Using PBE+D3(BJ) in ABINIT 10.8.3, we searched for the biaxial strain in its plane at which the mean nearest-neighbour distance of Sb2SeSI2 (single layer) equalled 2.7544 Å within 0.0004 Å. Calculations were limited to the settings -3, -1.5, 0, +1.5 and +3 %.

Starting at 0 %, we found 2.7511 Å. The value was too low. Since one run could not tell us the direction, we tried +1.5 % next and obtained 2.7504 Å. Since the last step had gone the wrong way, we tried -1.5 % instead, which gave 2.7542 Å. This was within the tolerance of the target, and the search ended after three runs.